A worked search: the electron affinity of films that contain aluminium

Which of 14 films that contain aluminium had an electron affinity of 3.82 eV, within 0.10 eV? To find out, we calculated the electron affinity of one candidate at a time, using r2SCAN in VASP. The structures used here came from an earlier relaxation with PBEsol.

For each candidate, the band gap was available from earlier calculations, and we gathered these values into the table below.

| candidate | crystal structure | film | band gap (eV) |
|---|---|---|---|
| Al2GaAs3(100) | I-4m2 | 6.0 Å | 0.50 |
| Al5SbAs4(100) | I-4m2 | 8.2 Å | 1.01 |
| Al3GaSb3P(010) | Cm | 10.6 Å | 0.75 |
| AlGa3As2P2(010) | Cm | 7.9 Å | 1.40 |
| AlGaPN(11-20) | P3m1 | 7.0 Å | 1.64 |
| Al2SbAs(110) | – | 8 Å, Sb at the surface | 0.74 |
| AlB2Sb2As(11-20) | P3m1 | 3.8 Å | 1.28 |
| ScAl2InN4(010) | – | 12 Å, Sc at the surface | 1.59 |
| Y2ScAlO6(11-20) | P-6m2 | 3.5 Å | 4.12 |
| AlGaInN3(100) | C2/m | 22.5 Å | 0.30 |
| AlIn2Sb2As(010) | Imm2 | 19.9 Å | 0.77 |
| InAlSb2(11-20) | R3m | 4.5 Å | 1.50 |
| AlSb(11-20) | wurtzite | 10.9 Å | 1.37 |
| Al5Ga2N7(110) | – | 11 Å, Ga at the surface | 2.88 |

We used a trend seen in earlier results for films that contain aluminium: those with a larger band gap mostly had a smaller electron affinity. This guided which candidate we picked. Our first calculation was for AlGaInN3(100), which gave 6.43 eV. Since the value was too high, the next candidate needed a larger band gap. We took Al5Ga2N7(110) (2.88 eV), which gave 3.30 eV. Since the value was too low, the next candidate needed a smaller band gap. We took AlGaPN(11-20) (1.64 eV), which gave 3.80 eV. That was close enough: AlGaPN(11-20) gave 3.80 eV. We needed three runs to find it.